Which of 13 crystals of two elements has a density of 11.75 g/cm³, within 0.30 g/cm³, is determined by calculating the density of one candidate at a time with LDA+SOC in VASP.

The mean atomic mass of each candidate is already known and is listed below.

| candidate | structure | mean atomic mass (u) |
|---|---|---|
| KBr | rock salt | 59.50 |
| AgCl | rock salt | 71.66 |
| GaSb | Immm | 95.74 |
| PtSe2 | CdI2 type | 117.67 |
| TlS | rock salt | 118.22 |
| YHg | CsCl type | 144.75 |
| Ta2S | P4/mmm | 131.32 |
| KI | rock salt | 83.00 |
| NaI | rock salt | 74.95 |
| BaPb | rock salt | 172.26 |
| HfGe | CsCl type | 125.56 |
| CsCl | CsCl type | 84.18 |
| PtRh | rock salt | 149.00 |

For crystals of two elements, earlier results indicate that the density is mostly higher where the mean atomic mass is higher. This trend is used to select the next candidate.

The first candidate is CsCl, with a calculated density of 4.47 g/cm³. This is below the target, so a crystal with a higher mean atomic mass is taken next: PtRh, with a mean atomic mass of 149.00 u. It gives 15.22 g/cm³. A straight line through the last two results places the target at a mean atomic mass of about 128.08 u. Of the remaining candidates, HfGe comes closest, at 125.56 u, and gives 11.89 g/cm³. The result agrees with the target of 11.75 g/cm³ within the tolerance, and this crystal is therefore the one that was sought.